Using PBEsol in the unnamed code, we look for the biaxial strain in the (001) plane that brings the volume per atom of Nb2Hg2O7 (Fd-3m) to 13.01 Å³, within 0.01 Å³. Calculations are available at -0.5, 0, +0.5 and +1 % and at no other settings.

The first run, at 0 %, gives 12.98 Å³. At this point the value is too low. It is known that stretching a crystal usually gives it more volume, so the search moves to +1 %. The result there is 13.12 Å³.

Between 0 % and +1 %, the value passes the target. So the next run is at +0.5 %, and it yields 13.05 Å³. Since 0 % and +0.5 % are neighbours and their results bracket 13.01 Å³ without either being close enough, no setting satisfies the tolerance. We report 0 % as the closest, with 12.98 Å³, and note that linear interpolation gives about +0.21 % for the target.